**Pressure as a means to set the volume per atom of Hf3P2Se2S (Amm2)**

At which pressure does the volume per atom of Hf3P2Se2S (Amm2) come to 20.393 Å³, within 0.060 Å³? This is answered with PBE in VASP. The calculations cover only the settings 0, 1.5, 3, 4.5 and 6 GPa.

The search starts at 4.5 GPa. This gives 19.465 Å³. The next run uses 3 GPa and gives 19.740 Å³. This choice follows from the last result, which was too low, and from the fact that pressure lowers the volume per atom. A linear estimate from the last two runs puts the target near -0.6 GPa. The closest available setting is 0 GPa, which gives 20.363 Å³. With this, the target is reached. Three runs were needed in total.